The task is to find which of 8 crystals that contain barium has a density of states near the Fermi level of 0.559 states/eV per atom, within 0.020 states/eV per atom. The density of states near the Fermi level is calculated for one candidate at a time, with PW91 in SIESTA 5.4.2. Earlier calculations supply the volume per atom. The table gives it for every candidate.

| candidate | structure | volume per atom (Å³) |
|---|---|---|
| BaHg2P2 | I4/mmm | 24.3 |
| BaSi2 | CdI2 type | 26.0 |
| Ba2HfReO6 | P4/mmm | 14.0 |
| BaSn2P2 | I4/mmm | 28.9 |
| BaHfPCl | R3m | 25.5 |
| Ba2CuSe3 | P-6 | 40.2 |
| BaAu2 | P6/mmm | 28.5 |
| BaRh2As2 | I4/mmm | 21.9 |

Among crystals that contain barium, a larger volume per atom mostly goes with a higher density of states near the Fermi level. Earlier results show this. The choice of candidate follows from it.

The first candidate is Ba2HfReO6. Its density of states near the Fermi level comes out at 0.263 states/eV per atom.

The result is too low. Next comes BaHfPCl, with a larger volume per atom of 25.5 Å³. Its value is 0.288 states/eV per atom.

The value falls short. A larger volume per atom should help. Ba2CuSe3 has 40.2 Å³ and gives 0.910 states/eV per atom.

A linear estimate from the last two results points to a volume per atom near 31.9 Å³. The closest candidate left is BaSn2P2, with 28.9 Å³. Its result is 0.455 states/eV per atom.

No crystal was found. By the guiding rule, the volume per atom should lie between 28.9 Å³ and 40.2 Å³. None of the remaining candidates has a volume per atom in that window. The nearest value was 0.455 states/eV per atom, for BaSn2P2. The target was 0.559 states/eV per atom.